# Searching crystals that contain oxygen for a target elastic constant C11

We ask which of 9 crystals that contain oxygen has an elastic constant C11 of 284.00 GPa, within 10.00 GPa. We compute the elastic constant C11 for one candidate at a time with PBEsol in VASP.

Earlier calculations give the formation energy of each candidate, as listed below.

```
candidate   structure  formation energy (eV/atom)
Mg4HfSiO8       F-43m                       −2.96
K3NaTe2O6         P-3                       −1.54
YSbO4        I4_1/amd                       −2.32
TiO         NiAs type                       −2.61
Be4Se3O         P-43m                       −1.06
ZrHfTiSiO8        I-4                       −3.31
BaNaHfNbO6      F-43m                       −3.05
Rb3VO8          I-42m                       −1.39
ScIn3O6            R3                       −2.14
```

The choice of candidates follows a trend in earlier results for crystals that contain oxygen. There, a higher formation energy mostly comes with a lower elastic constant C11.

The first candidate is TiO. Its elastic constant C11 comes out as 423.87 GPa. The value lies above the target, so we move to a higher formation energy. ScIn3O6 has −2.14 eV/atom and gives 287.36 GPa. This crystal is therefore the one sought, and the search ends.